### A worked example: the lattice parameter b of SeC2S2N2 (Pnma) as a function of the pressure

The task: find the pressure at which SeC2S2N2 (Pnma) has a lattice parameter b of 12.6917 Å, give or take 0.0200 Å. Calculations with HSE06+D3(BJ), run in the unnamed code, will answer it. You cannot pick any value you like here. Runs are possible at 0, 0.5, 1 and 1.5 GPa, and at no other settings.

To begin, a run at 0 GPa yields 12.8499 Å.

So far the value is too high. Since pressure usually shortens the lattice parameters, the next setting should lie on the side this points to, so we try 0.5 GPa. It gives 12.6925 Å.

This result is close enough to the target of 12.6917 Å, and the search stops here after two runs.